## Setting biaxial strain in the (0001) plane for a target mean nearest-neighbour distance in HfCdB2O6 (R-3)

The question is at which biaxial strain in the (0001) plane the mean nearest-neighbour distance of HfCdB2O6 (R-3) reaches 1.5551 Å, within 0.0006 Å. Calculations with MACE-MPA-0 in MACE 0.3.16 answer it. Each run must use one of the settings 0, +0.8, +1.6 and +2.4 %.

Starting at +0.8 % gives a value of 1.5593 Å.

It is known that stretching a crystal usually moves its atoms apart. The value reached so far is too high. The next run therefore uses 0 %. Its result is 1.5553 Å.

This lies within the tolerance, and the search ends.